Which of 11 crystals that contain copper has a maximum zone-centre phonon frequency without LO shift of 239.79 cm⁻¹, within 10.00 cm⁻¹? We calculate the maximum zone-centre phonon frequency without LO shift one candidate at a time with PET-MAD-S 1.6 in UPET.

Below, each candidate is listed with its mean atomic mass, which we already know.

```
candidate	structure	mean atomic mass (u)
Cu3Bi	Fm-3m	100
CuSiP2	I-42d	38
Cu2NCl	C2	44
ZnTlCuSb2	Pmmm	115
CuAsS2	Pnma	51
CuInS2	Pmn2_1	61
Al2CuSn	P4mm	59
In2CuAg5	Pm	104
Cu2AgSn	R3m	88
InCuSe2	Pmn2_1	84
Al4Cu3	C2/m	43
```

In earlier results for crystals that contain copper, mean atomic mass and maximum zone-centre phonon frequency without LO shift mostly move in opposite directions: a higher mean atomic mass tends to mean a lower maximum zone-centre phonon frequency without LO shift. First up is Al2CuSn. Its maximum zone-centre phonon frequency without LO shift is 288.00 cm⁻¹. Too high. We move to CuInS2, whose mean atomic mass is higher at 61 u, and get 354.96 cm⁻¹. The result for CuInS2 moved away from the target, against the rule of thumb, so the mean atomic mass is not all that counts. The search goes on. With the result above the target, the next choice is InCuSe2, which has a higher mean atomic mass of 84 u. Its result is 233.22 cm⁻¹. This crystal is the one we were looking for, and the search stops here.